CsMnI3 (P6_3/mmc): the biaxial strain in the (0001) plane needed for a target volume per atom

This search finds the biaxial strain in the (0001) plane that gives CsMnI3 (P6_3/mmc) a volume per atom of 43.055 Å³, within 0.100 Å³. Each run is a PBE calculation in GPAW. Only the settings 0, +1, +2 and +3 % can be computed.

A first calculation at 0 % returns 42.285 Å³. The current value is too low, and stretching a crystal usually gives it more volume. This points to +1 % as the next setting. It gives 43.015 Å³. This matches the target within the tolerance. The search ends here, after two runs.